This section determines the thickness of a film with (010) faces that brings the minimum direct gap of PbO2 (Pbcn) to 1.379 eV, to within 0.020 eV, using HSE06 as implemented in VASP 6.6.1. The crystal structures were relaxed beforehand with a different method, r2SCAN. Calculations are available only at the settings 5.9, 8.9, 11.9 and 14.8 Å.

Starting at 5.9 Å, the calculation produces 1.536 eV. First run: extreme setting, value too high. Only the settings on one side remain, so 11.9 Å comes next. Result: 1.287 eV. Because one of the runs at 5.9 Å and 11.9 Å is above the target and the other below it, the search continues at 8.9 Å, between them, where the result is 1.381 eV. This is close enough to the target of 1.379 eV, and the search stops.